Looking for the biaxial strain in the (001) plane that gives TaVO5 (Pmc2_1) the wanted volume per atom

At which biaxial strain in the (001) plane does the volume per atom of TaVO5 (Pmc2_1) come to 15.96 Å³, give or take 0.04 Å³? We answer this with PBEsol runs in VASP 6.6.1. The available settings are limited to 0, +1.5, +3 and +4.5 %, and the answer must be sought among these.

Run 1 at 0 % gives 15.53 Å³. With the value too low and knowing that stretching a crystal usually gives it more volume, we step over to +3 %. That run gives 16.28 Å³. The linear estimate says about +1.7 %. We ran the nearest available setting, +1.5 %, and got 15.94 Å³. This falls within the tolerance of the target, and the search ends after three runs.